## VTl3Se4 (I-43m): biaxial strain in the (001) plane required for a specified density

The density of VTl3Se4 (I-43m) depends on the biaxial strain in the (001) plane, and PBEsol runs in Quantum ESPRESSO are used to find where it reaches 7.71 g/cm³, within 0.02 g/cm³. Runs are available only at the following settings: -4.5, -3, -1.5 and 0 %.

Starting at 0 %, the run returns 7.27 g/cm³. The result is too low, and because stretching a crystal usually lowers its density, the search moves to -3 %. This run gives 7.57 g/cm³. The linear estimate from the last two runs is about -4.4 %. The run at -4.5 %, the closest available setting, gives 7.72 g/cm³. That lies within the tolerance, which ends the search.